The aim was to find the biaxial strain in the (0001) plane at which Cd2AsCl (P3m1) attained a volume per atom of 29.264 Å³ within 0.030 Å³. Calculations were performed with optB86b-vdW in VASP 6.6.1. Only the settings -1, 0, +1 and +2 % were available for the calculations.

The search began at 0 %, which gave 29.468 Å³. The next step followed from the fact that stretching a crystal usually gives it more volume. Given that the value so far was too high, −1 % was evaluated and produced 29.250 Å³. With this value within the tolerance, the search ended.